We now ask which of 10 films that contain lanthanum has a band gap of 3.2 eV, within 0.2 eV, calculating the band gap for one candidate at a time with PBEsol in Quantum ESPRESSO 7.5.

The following table summarises the mean nearest-neighbour distance for all candidates, as obtained in earlier calculations.

| candidate | crystal structure | film | mean nearest-neighbour distance (Å) |
|---|---|---|---|
| LaGaO3(100) | Pnma | 5.5 Å | 2.0007 |
| CaLaAlO4(100) | I4mm | 7.4 Å | 2.0407 |
| La2Sb(100) | I4/mmm | 4.6 Å | 3.1833 |
| BaLa2HfO6(001) | P2_1/c | 4.4 Å | 2.1604 |
| LaBi(001) | rock salt | 19.7 Å | 3.2457 |
| LaAgO2(11-20) | R-3m | 5.7 Å | 2.0777 |
| LaYV2O8(100) | I-4m2 | 7.3 Å | 1.8035 |
| LaClO(100) | P4/nmm | 10.2 Å | 2.5525 |
| KLaC2O6(010) | C2/m | 7.6 Å | 1.5342 |
| La2ScAlO6(11-20) | R-3 | 5.6 Å | 1.9786 |

Within films that contain lanthanum, earlier results show that a smaller band gap is mostly found together with a larger mean nearest-neighbour distance, and we let this guide the choice.

For the first candidate, La2ScAlO6(11-20), the band gap comes to 3.8 eV. Since the result is too high, BaLa2HfO6(001) comes next. Its mean nearest-neighbour distance of 2.1604 Å is larger. The calculation gives 1.8 eV. A straight line through the last two results puts the target at a mean nearest-neighbour distance of about 2.0331 Å. Of the crystals left, CaLaAlO4(100) comes nearest, with 2.0407 Å, and it gives 3.1 eV. Since this is within the tolerance of the target, this crystal is the one we were looking for.